Calculations with SevenNet-0 in SevenNet 0.13.0, one candidate at a time, are used to find which of 15 crystals that contain indium has a bulk modulus of 80.67 GPa, within 4.00 GPa. We start from known values. The formation energy of each candidate has been calculated before, and the table shows the results.

```
candidate	structure	formation energy (eV/atom)
In2Ni3Bi2	C2/m	-0.079
Al3GaIn2P5N	P31m	-0.413
GaIn2As2P	I-4m2	-0.259
AlInO3	cubic perovskite	-1.889
Al2In3AsP4	Cm	-0.366
Zr3AlIn2	P4/mmm	-0.403
InAg2Ge	P4/mmm	0.100
AlInS3	P6_3/mmc	-0.740
InCu4Pd	F-43m	-0.094
InAg2Au	P4/mmm	-0.106
AlGaIn3P5	Imm2	-0.330
ScZn3InO6	R3m	-1.935
AlGaInAs3	Cm	-0.361
YNbInC	P6_3mc	-0.459
Zn4AlInO7	P6_3/mmc	-1.796
```

For crystals that contain indium, earlier results suggest that the bulk modulus tends to be lower when the formation energy is higher. We let this guide the search.

For the first candidate, InAg2Au, we obtain a bulk modulus of 90.30 GPa. The result is above the target. The next candidate should have a higher formation energy, so we take InAg2Ge (0.100 eV/atom) and obtain 72.43 GPa. The linear estimate from the last two results is a formation energy of about 0.005 eV/atom. We take In2Ni3Bi2, whose formation energy of −0.079 eV/atom is nearest, and obtain 83.81 GPa. That matches the target of 80.67 GPa, and the search is complete.